### Search over pressure for the wanted volume per atom of Bi2Te3 (R-3m)

We want the pressure at which the volume per atom of Bi2Te3 (R-3m) comes to 33.65 Å³, give or take 0.09 Å³, and we are finding it with r2SCAN in VASP. Only 0, 1, 2 and 3 GPa are open to us as settings for the runs.

At 3 GPa, the starting point, the result is 31.76 Å³. So far the result is too low. Since pressure lowers the volume per atom, we moved to 2 GPa next, and that gave 32.31 Å³. A straight line through the last two runs reaches the target at about -0.4 GPa. The nearest setting we can use is 0 GPa, which gives 33.64 Å³. With that inside the tolerance, we can stop. The search used three runs altogether.